Using PET-OMat-S in UPET, I vary the pressure until the lattice parameter c of ZrTiTa2Si4 (Pmmm) is 7.5370 Å to within 0.0030 Å. Runs are possible at 0, 1.5, 3, 4.5 and 6 GPa and at no other setting.

Starting at 0 GPa, I get 7.5994 Å. Result is too high. From physics, pressure usually shortens the lattice parameters. Next I ran 3 GPa, and it gave 7.5656 Å.

Drawing a straight line through the last two points puts the target near 5.5 GPa. At 6 GPa, the nearest available, the result is 7.5373 Å. Close enough to 7.5370 Å. Search done.